At which pressure does the Debye temperature of CaF2 (fluorite) reach 506 K, within 3 K? I answer this with PBE calculations in VASP 6.6.1. Only the settings 0, 4, 8 and 16 GPa can be calculated here.

The run at 0 GPa comes first and gives 485 K. The first run uses the setting at one end of the range and gives a value that is too low. Only settings on one side remain, so 8 GPa comes next. It gives 523 K. The last two runs, joined by a straight line, point to about 4.4 GPa. I take 4 GPa as the nearest setting and obtain 507 K. This falls within the tolerance, so I ended the search.